We look for the thickness of a film with (010) faces at which OsP2 (Pnnm) has an ionisation energy of 5.319 eV, within 0.020 eV, using LAK in VASP. The crystal structures were relaxed beforehand with r2SCAN. Runs are possible only at the following settings: 5.9, 8.8, 11.8 and 14.7 Å.

The first run, at 14.7 Å, gives 5.662 eV.

An extreme setting was used first, and the result was too high. The remaining candidates all lie on one side of it. Next is 8.8 Å, with a result of 5.496 eV.

Still short of the target, so we move on to 5.9 Å, which gives 5.332 eV.

This meets the target of 5.319 eV within the tolerance, so no further runs are needed. In total the search took three runs.

All of the runs mentioned so far are collected below in the order they were made.

| thickness (Å) | ionisation energy (eV) |
|---|---|
| 14.7 | 5.662 |
| 8.8 | 5.496 |
| 5.9 | 5.332 |